**Selecting a crystal from crystals that contain sulfur by its maximum zone-centre phonon frequency without LO shift**

In this section I try to find which of 15 crystals that contain sulfur has a maximum zone-centre phonon frequency without LO shift of 473.7 cm⁻¹ to within 20.0 cm⁻¹, calculating the maximum zone-centre phonon frequency without LO shift of one candidate after another with PET-OMat-S in UPET 0.3.1. Earlier calculations provide the volume per atom of all the candidates, and these values are collected in the following table.

| candidate | volume per atom (Å³) |
|---|---|
| BeAu2SnS4 (I-4) | 21.3 |
| Be3HgSeS3 (P3m1) | 17.6 |
| Sc2BeP2S (P-6m2) | 21.3 |
| Hg5TeSe3S (Imm2) | 31.2 |
| Mg4Cd4Se3S5 (R3m) | 26.0 |
| MgCd2Te2S (Imm2) | 31.7 |
| Hg2Pb3SeS4 (R3m) | 25.4 |
| Ga2GeS4 (I-4m2) | 19.7 |
| AuBiS2 (Amm2) | 22.3 |
| AlAuS2 (P6_3/mmc) | 19.9 |
| NaBiS2 (R-3m) | 24.4 |
| Na8SeS3 (Pm-3m) | 24.4 |
| MgPb2Se2S (P3m1) | 25.8 |
| Be4CdSe4S (Imm2) | 18.9 |
| Cu5TeSe2S2 (R3m) | 20.2 |

Previous results for crystals that contain sulfur reveal a tendency for a larger volume per atom to accompany a lower maximum zone-centre phonon frequency without LO shift, and the candidates were chosen with this in mind.

1. The first calculation was done for Hg2Pb3SeS4, and the result is 225.5 cm⁻¹.
2. This is too low, so the next candidate should have a smaller volume per atom: Cu5TeSe2S2, with a volume per atom of 20.2 Å³, which gives 315.2 cm⁻¹.
3. The value is below the target, so the search moves to a candidate with a smaller volume per atom. This is Be3HgSeS3, whose volume per atom is 17.6 Å³, and it gives 599.5 cm⁻¹.
4. Drawing a straight line through the last two results, the target would be reached at a volume per atom of about 18.8 Å³, so the nearest remaining candidate, Be4CdSe4S (18.9 Å³), was calculated next and gives 580.9 cm⁻¹.
5. Because the last result is too high, AlAuS2 was taken next, as its volume per atom of 19.9 Å³ is larger, and the calculation gives 483.4 cm⁻¹.

This meets the target of 473.7 cm⁻¹ within the tolerance, so the search ends with this crystal after five runs.